Which of the crystals that contain nitrogen reaches the wanted band gap?

We calculate the band gap of 14 crystals that contain nitrogen one by one with LDA in Quantum ESPRESSO 7.5 until one reaches 2.570 eV within 0.100 eV. These calculations start from structures that we relax beforehand with r2SCAN. The following table gives the known mean atomic mass for each candidate.

| candidate | mean atomic mass (u) |
|---|---|
| Ta3Nb5N8 (P-6m2) | 70.0 |
| BeSiN2 (I-42d) | 16.3 |
| HfNb2CN2 (P3m1) | 67.4 |
| Ge2SiN4 (P2_1/m) | 32.8 |
| AlGa2N3 (Cm) | 34.7 |
| Hf2Ti3N5 (I4/mmm) | 57.1 |
| YAlGa2N4 (I-4) | 38.9 |
| Y2Ga3N5 (Immm) | 45.7 |
| SrCN2 (R-3m) | 31.9 |
| Sc2Al3InN6 (P-3m1) | 30.8 |
| ZrTi3NbN5 (I4mm) | 39.8 |
| Al4SbAs2N (Pmm2) | 49.2 |
| AlGa2BN4 (Pm) | 29.2 |
| Ti3Nb2VN6 (Amm2) | 38.7 |

The choice follows a trend from earlier results for crystals that contain nitrogen: where the mean atomic mass is higher, the band gap is mostly smaller.

We start with Hf2Ti3N5, which gives 0.000 eV. The last value lies below the target, so the next candidate needs a lower mean atomic mass. We choose AlGa2BN4 (29.2 u), which gives 2.968 eV. A linear estimate from the last two results suggests a mean atomic mass of roughly 32.9 u. The closest remaining candidate is Ge2SiN4, with 32.8 u, whose calculation yielded 2.924 eV. Too high. We therefore turn to AlGa2N3, whose mean atomic mass is higher at 34.7 u, and obtain 2.577 eV. The result identifies this crystal as the one sought, which completes the search.